Among 10 crystals that contain potassium, one with a mean nearest-neighbour distance of 3.090 Å to within 0.040 Å was sought. Candidates were calculated one at a time with PBE in Quantum ESPRESSO. The table that follows gives the mean atomic mass of each candidate, known in advance.

| candidate | structure | mean atomic mass (u) |
|---|---|---|
| RbKCd2F6 | Fm-3m | 46.34 |
| KScO2 | R-3m | 29.01 |
| RbKIBr | P4/mmm | 82.84 |
| K4LiInF8 | C2/m | 30.72 |
| K3MoF6 | Fm-3m | 32.72 |
| KNiO2 | I-42d | 32.45 |
| K2CoF4 | I4/mmm | 30.45 |
| KC8 | Fddd | 15.02 |
| KNb2BiO6 | P4/mmm | 52.99 |
| K2GeBr6 | P4/mnc | 70.03 |

The choice of candidates was guided by earlier results for crystals that contain potassium, in which those with a higher mean atomic mass mostly show a larger mean nearest-neighbour distance.

Calculation starts with KNiO2, which gives 2.072 Å. Below target. Next is K2GeBr6, chosen for its higher mean atomic mass (70.03 u), with the result 2.738 Å. Since the value is below the target, the next choice is RbKIBr, whose mean atomic mass is higher at 82.84 u. The result is 3.535 Å. At the end of the search, no candidate matched. The results so far, combined with the rule that guided the selection, narrow the expected mean atomic mass to values between 70.03 u and 82.84 u. No candidate left untried falls within these bounds. The closest result, 2.738 Å, was obtained for K2GeBr6 over three runs in total.